**Finding the share of Se replaced by Te that gives Zn5Se2S3 (C2) a chosen band gap**

At what share of Se replaced by Te does the band gap of Zn5Se2S3 (C2) reach 1.491 eV, to within 0.005 eV? We answer this with calculations using PBEsol in VASP. The runs are restricted to 0, 25, 50, 75 and 100 %, and no other settings can be used.

A first run at 0 % yields 1.705 eV. At the extreme setting the value is too high. With no setting further out to try, the search has to continue on the opposite side, and 50 % is the next candidate. Its result is 1.586 eV. A straight line through the last two runs reaches the target at about 90 %. The nearest available setting is 100 %, which gives 1.479 eV. With the target bracketed by the runs at 50 % and 100 %, the next choice is 75 %. This gives 1.491 eV. That is within the tolerance, so the search finishes after four runs.